Which of the crystals of space group Cmmm has the wanted degree of spin polarisation near the Fermi level?

Here the question is which of 8 crystals of space group Cmmm reaches a degree of spin polarisation near the Fermi level of 99 %, give or take 1 %. The degree of spin polarisation near the Fermi level is computed for one candidate at a time, with PBE in Quantum ESPRESSO 7.5.

For all candidates, the mean atomic mass is known in advance:

```
candidate  mean atomic mass (u)
VWO4                       49.8
NbVO4                      34.6
TiVO4                      27.1
Fe5Co3Ni2                  57.3
Co3Ni2Pd5                  82.6
TaVO4                      49.3
Co3Ni2Ru5                  80.0
CoAg                       83.4
```

For crystals of space group Cmmm, earlier results suggest that the degree of spin polarisation near the Fermi level is mostly lower where the mean atomic mass is higher. We use this as a guide.

We start with NbVO4, which gives 83 %. Since the result is below the target, the next candidate should have a lower mean atomic mass. We choose TiVO4 (27.1 u), which gives 100 %. That is within the tolerance, so the search ends with this crystal.